Finding the right pressure for the volume per atom of Ta3NbCN3 (Cm)

To find the pressure at which Ta3NbCN3 (Cm) has a volume per atom of 12.6 Å³ (within 0.1 Å³), I did a series of PBE runs with CP2K. We can run at 0, 3, 6 and 12 GPa, but not at anything in between or beyond those.

At 0 GPa, the starting point, the result was 13.3 Å³. So far the value had come out too high. As pressure lowers the volume per atom, the sensible next step was 6 GPa, and that run gave 13.0 Å³.

A straight line through the last two runs reaches the target at about 14.0 GPa. The nearest available setting is 12 GPa, which gave 12.7 Å³. That falls within the tolerance, so no further runs were needed.